This section looks for a crystal among 13 crystals of space group R3m that contain carbon whose bulk modulus is 265 GPa, within 8 GPa. Candidates are calculated one after another with PET-MAD-S 1.6 in UPET 0.3.1. Listed below is the formation energy of the candidates, as found in earlier calculations.

```
candidate  formation energy (eV/atom)
TiAlWC                        -0.4595
Si4GeC5                       -0.1976
HfTa2WC4                      -0.6204
NbSiC2                        -0.0195
HfWSiC                        -0.3847
TiWCN                         -0.7699
Zr2Hf2C3N                     -1.3584
HfTa2NbC4                     -0.8400
HfTi3CN3                      -1.7571
In2TeC                         0.3432
MgSnTeC                        0.4585
TaMoC2                         0.0949
TiTa3C3                       -0.7951
```

Within crystals of space group R3m that contain carbon, earlier results point to a lower bulk modulus for those with a higher formation energy, in most cases. This serves as a guide in the search.

Starting with NbSiC2, the calculation gives 196 GPa.

Too low. The search turns to HfTa2WC4, whose formation energy of -0.6204 eV/atom is lower, and finds 262 GPa.

Here the search is complete. This is the crystal that matches 265 GPa.